**Selecting one of the crystals that contain arsenic by its band gap**

A band gap of 0.8 eV, within 0.1 eV, is sought among 11 crystals that contain arsenic. Candidates are calculated one after another with PBE+D3(BJ) in SIESTA. All structures were first relaxed with PBE. The values were then calculated on these structures. The table lists the candidates with their known mean atomic mass.

| candidate | mean atomic mass (u) |
|---|---|
| GaIn2Sb2As (Cm) | 102.97 |
| Al4InAs2P3 (R3m) | 46.55 |
| Zn3As2 (Ia-3) | 69.20 |
| AlGa2As2P (P3m1) | 57.87 |
| Al5InAsP5 (R3) | 39.96 |
| InAs (zinc blende) | 94.87 |
| BaCaLuAsO6 (P4_2/mmc) | 52.33 |
| Al3GaAs3P (R3m) | 50.80 |
| Al3In3AsP5 (P1) | 54.60 |
| AlGa2Sb2As (Imm2) | 80.81 |
| BaCaLuAsO6 (P4/nmm) | 52.33 |

Earlier results for crystals that contain arsenic suggest a rule. A higher mean atomic mass mostly comes with a smaller band gap. Candidates were chosen with this in mind. The first calculation, for Zn3As2, gives 0.0 eV. The result is below the target. So the next candidate has a lower mean atomic mass: Al3In3AsP5, at 54.60 u. It gives 1.5 eV. A linear estimate from the last two results gives a mean atomic mass of about 61.41 u. The closest remaining crystal is AlGa2As2P, at 57.87 u. Its result is 0.9 eV. This crystal is therefore the one sought.